The question here is which biaxial strain in the (0001) plane brings the volume per atom of Ag (hcp) to 16.300 Å³ within 0.040 Å³. It is answered with EAM calculations in LAMMPS. At settings other than -3.6, -2.4, -1.2 and 0 %, no runs could be done.

A first run at 0 % results in 17.099 Å³. Up to this point the value was too high. It is known that stretching a crystal usually gives it more volume, so the search moved to −2.4 % and obtained 16.587 Å³. The last two runs give a linear estimate of about −3.7 %. The nearest setting to this is −3.6 %, where the result is 16.313 Å³. The result lies close enough to 16.300 Å³ to count as a match, and the search stopped here.

The runs described so far are summarised below in the order in which they were made.

```
strain (%)  volume per atom (Å³)
0                         17.099
−2.4                      16.587
−3.6                      16.313
```